The aim is to find, among 12 crystals of three elements, a crystal whose longitudinal speed of sound is 4.194 km/s to within 0.100 km/s. Candidates were calculated one after another using PBEsol in the unnamed code. The table below gives, for each candidate, the volume per atom obtained in earlier calculations.

```
candidate     structure  volume per atom (Å³)
HfTiN2              R3m                 13.09
Ti2AlRu         Heusler                 14.88
Hf3Si3N8             R3                 11.52
ZrMoN2            P-3m1                 10.84
TaW2N3            P-62m                 10.24
MnFe2Ge         Heusler                 11.06
LiAuGe         P6_3/mmc                 16.27
Al2CuRu3         P4/mmm                 12.95
In3Ru2Pb           Pmna                 21.33
CaCuBi     half-Heusler                 23.71
In3AsP2            Imm2                 26.28
TiTaRe2            P4mm                 15.40
```

In earlier results for crystals of three elements, crystals with a larger volume per atom have mostly shown a lower longitudinal speed of sound. This observation is used to choose among the candidates.

For CaCuBi, the first candidate, the calculated longitudinal speed of sound is 3.711 km/s. As the result falls short of the target, the search moves to a smaller volume per atom. The next candidate, In3Ru2Pb (21.33 Å³), yields 4.263 km/s. This is the crystal that was looked for, and the search concludes after two runs.